**The biaxial strain in the (0001) plane at which AlIn2AsP2 (P3m1) reaches a chosen strain normal to the plane**

At which biaxial strain in the (0001) plane does the strain normal to the plane of AlIn2AsP2 (P3m1) come to 2.044 %, within 0.200 %? This is determined here with SevenNet-0 calculations carried out in SevenNet 0.13.0. Runs can be carried out only at -3, -1.5, +1.5 and +3 %, so the answer has to be found among these settings.

Starting at +3 %, the calculation returns -2.016 %. A crystal that is stretched in a plane usually gets thinner across it, as is known from physics. With the current value too low, this fixes the side on which the next setting lies, and +1.5 % was therefore run. Its result was -0.996 %.

Drawing a straight line through the last two runs places the target near -3.0 %. The closest setting that can be used is -3 %, and there the result is 2.179 %. The value now agrees with the target of 2.044 % within the tolerance, and the search is complete after three runs.

The table below lists all of the runs described above, in the order in which they were carried out.

| strain (%) | normal strain (%) |
|---|---|
| 3 | -2.016 |
| 1.5 | -0.996 |
| -3 | 2.179 |